Picking a crystal from crystals with the wurtzite structure by its width of the top valence band

The task is to find, among 8 crystals with the wurtzite structure, one whose width of the top valence band is 1.81 eV, within 0.05 eV. Candidates are calculated one after another with PBEsol in the unnamed code.

Earlier calculations give the following values of shortest interatomic distance for the candidates:

```
candidate	shortest distance (Å)
CuI	2.57
GaN	1.95
MgTe	2.79
ZnS	2.32
CdSe	2.63
CdS	2.52
BeO	1.64
SiC	1.88
```

Earlier results for crystals with the wurtzite structure show that those with a larger shortest interatomic distance mostly have a smaller width of the top valence band. We use this to guide the choice.

The calculation for MgTe, our first candidate, gives a width of the top valence band of 1.40 eV. That's too low, so next is a crystal with a smaller shortest interatomic distance: CdS, at 2.52 Å. It gives 1.74 eV. Because the result is too low, ZnS is calculated next. Its shortest interatomic distance of 2.32 Å is smaller, and it yields 2.23 eV. The search comes up empty this time. Every result so far, together with the rule we followed, points to a shortest interatomic distance between 2.32 Å and 2.52 Å for the wanted crystal. Yet no untried candidate has a value in that window. CdS came closest, with 1.74 eV.